TaMo (CsCl type): volume per atom against biaxial strain in the (111) plane

This search varies the biaxial strain in the (111) plane for TaMo (CsCl type). The target is a volume per atom of 17.270 Å³, give or take 0.010 Å³. The calculations use revPBE in ABINIT. We can run at 0, +0.5, +1 and +1.5 %. No other settings are possible.

The first run, at 0 %, gives 17.031 Å³. The value so far is too low. We know that stretching a crystal usually gives it more volume. This points to +0.5 % as the next setting. It gives 17.103 Å³.

A linear estimate from the last two runs points to about +1.66 %. We run at +1.5 %, the closest setting available. The result is 17.272 Å³. This is within the tolerance of the target, 17.270 Å³. The search ends here, after three runs.